**What share of Ag replaced by K gives AgBr (rock salt) the wanted band gap**

Question: at which share of Ag replaced by K does the band gap of AgBr (rock salt) reach 0.783 eV, within 0.030 eV? I answer it with PBEsol calculations in SIESTA. Runs are possible at 0, 25, 50, 75 and 100 % only, so I have to work with those points.

First run at 75 %: 1.482 eV.

That is too high, and one run does not tell me which way to move, so I try 100 % next. It gives 4.516 eV.

Moving this way makes it worse, so the next run is at 50 % instead. Result: 1.092 eV.

Still short of the target in the same direction, so next is 25 %. Result: 0.864 eV.

Closer, but not there yet. I go on to 0 %, which gives 0.788 eV.

This is close enough to 0.783 eV, and the search ends.